Using PBE in VASP 6.6.1, we search for the biaxial strain in the (001) plane at which the mean nearest-neighbour distance of HfTiGe2 (Pmma) equals 2.723 Å within 0.004 Å. Calculations can be run at -1.5, -0.75, 0, +0.75 and +1.5 % and at no other settings.

Starting at 0 % gives 2.702 Å.

It is known that stretching a crystal usually moves its atoms apart. With the value too low, the next setting is +0.75 %, and it gives 2.722 Å. That lies within tolerance of the target of 2.723 Å. The search ends after two runs.